## Selection of a crystal with a target electron affinity from films that contain aluminium

The target is an electron affinity of 4.043 eV, within 0.070 eV, among 14 films that contain aluminium. The electron affinity is obtained for one candidate at a time from PBE calculations in VASP 6.6.1. The crystal structures used here had previously been relaxed with PBEsol. Earlier calculations provide the band gap for each candidate, as given in the following table.

| candidate | crystal structure | film | band gap (eV) |
|---|---|---|---|
| AlBPN(010) | Cm | 6.1 Å | 1.23 |
| Al4GaAs5(010) | Imm2 | 10.1 Å | 0.76 |
| AlInSbAs(11-20) | R3m | 4.3 Å | 1.46 |
| Sc2AlN3(001) | Immm | 18.3 Å | 0.64 |
| Al2O3(11-20) | R-3c | 9.5 Å | 3.30 |
| Li3Al3Br2F10(110) | – | 9 Å, Br at the surface | 4.63 |
| GaAl3N4(010) | Cm | 7.8 Å | 2.46 |
| AlInTeC(11-20) | R3m | 5.8 Å | 0.38 |
| Al5As2P3(100) | Imm2 | 3.9 Å | 2.12 |
| AlInSe3(11-20) | R3c | 13.3 Å | 0.89 |
| Al4GaSbAs4(11-20) | R3m | 8.2 Å | 0.88 |
| La2ScAlO6(11-20) | R-3 | 11.1 Å | 3.82 |
| AlInO3(10-10) | P6_3/mmc | 11.3 Å | 1.36 |
| AlH3(11-20) | R-3c | 11.0 Å | 2.08 |

For films that contain aluminium, earlier results indicate that the electron affinity is mostly smaller where the band gap is larger. The choice of the next candidate follows this.

The search begins with Al4GaAs5(010), which gives 4.432 eV.

As the value exceeds the target, the next candidate is chosen with a larger band gap. This is AlInO3(10-10) (1.36 eV), which yields 4.176 eV.

A straight line through the last two results puts the target at a band gap of about 1.67 eV. Of those left, AlInSbAs(11-20) comes nearest (1.46 eV), and it gives 3.655 eV.

The search ends here without a match. Taken together with the guiding rule, the results so far place the band gap of the wanted crystal between 1.36 eV and 1.46 eV, yet none of the untried candidates falls in this interval. The closest result, obtained after three runs, was that of AlInO3(10-10), at 4.176 eV.